Calculations with MACE-MPA-0 in MACE 0.3.16 were run one candidate at a time to find which of 13 crystals that contain boron had a density of 15.702 g/cm³, within 0.300 g/cm³. For all candidates, the mean atomic mass was available in advance, as listed in the following table.

```
candidate	mean atomic mass (u)
LaNiBN (P4/nmm)	55.60
AlB2P3 (P3m1)	23.59
AlBN2 (Pmc2_1)	16.45
TiB2 (I4_1/amd)	23.16
ScInB4N6 (P3m1)	23.92
Fe2NiPtB4 (Pm)	51.09
AlGa2BP3N (Pm)	35.52
Ba3Ge2B6O16 (P-1)	32.52
B4AsN3 (Pmm2)	20.02
Ga5BAs6 (P31m)	67.41
LiBS2 (I-42d)	20.47
Mg2TiB6 (C2/m)	17.93
PtB (NiAs type)	102.95
```

Previous results for crystals that contain boron pointed to a higher density in those with a higher mean atomic mass, and this served as the guide for the search.

The calculation for the first candidate, Ga5BAs6, gave 5.083 g/cm³.

The value fell short of the target, so the search turned to a crystal with a higher mean atomic mass, PtB at 102.95 u. The result was 15.703 g/cm³.

That result matched 15.702 g/cm³ within the tolerance, so the search stopped after two runs.